**Screening crystals of four elements by longitudinal speed of sound**

Among 12 crystals of four elements, we look for one with a longitudinal speed of sound of 5.24 km/s, to within 0.10 km/s. Each candidate is calculated in turn with SevenNet-0, using SevenNet. Earlier calculations give the mean nearest-neighbour distance of each candidate, as listed below.

| candidate | structure | mean nearest-neighbour distance (Å) |
|---|---|---|
| Ti2Pt2SiGe | Pmn2_1 | 2.531 |
| NiCu4AgSn2 | Pm | 2.637 |
| AlGa2InO6 | R3 | 1.946 |
| K2TaSbO6 | Fm-3m | 2.175 |
| SrTi2PbO6 | Pmm2 | 1.998 |
| Al2In2BP5 | Cm | 2.268 |
| In3SbAsN | P3m1 | 2.461 |
| MgAlInO4 | R3m | 1.963 |
| Ba3V2CdO9 | P-3m1 | 2.102 |
| YTaGe2O8 | I-4 | 1.858 |
| Sc2AlRuO6 | R3 | 1.977 |
| Hf2MoCN2 | P-3m1 | 2.241 |

Earlier results for crystals of four elements show that those with a larger mean nearest-neighbour distance mostly have a lower longitudinal speed of sound, and this guides the choice.

Our first choice is K2TaSbO6. The result is 6.94 km/s. Since the value is too high, we pick a candidate with a larger mean nearest-neighbour distance. That is In3SbAsN, at 2.461 Å, which yields 3.32 km/s. The straight line through the two most recent results meets the target at a mean nearest-neighbour distance near 2.309 Å. So Al2In2BP5 is next, at 2.268 Å, and it gives 5.78 km/s. Let us take stock. The results so far, read together with the guiding rule, place the wanted mean nearest-neighbour distance between 2.268 Å and 2.461 Å, with 5.24 km/s as the aim. No candidate we have not yet tried falls inside that window, so the search stops here. The nearest we came was 5.78 km/s, for Al2In2BP5.